### The density of ScInCu2O4 (P-3m1) as a function of biaxial strain in the (0001) plane

At which biaxial strain in the (0001) plane does the density of ScInCu2O4 (P-3m1) come to 5.397 g/cm³, within 0.010 g/cm³? We answer this with calculations using PBEsol in VASP. Calculations were possible only at -1, 0, +1 and +2 %.

At +1 %, the first calculation gives 5.469 g/cm³. The value so far is too high. Since stretching a crystal usually lowers its density, the next setting should lie on the side that corrects this, so we try +2 %, which gives 5.395 g/cm³.

The result is within the tolerance, so the search is complete after two runs in total. Interpolation between the runs puts the point of exactly 5.397 g/cm³ at about +1.97 %.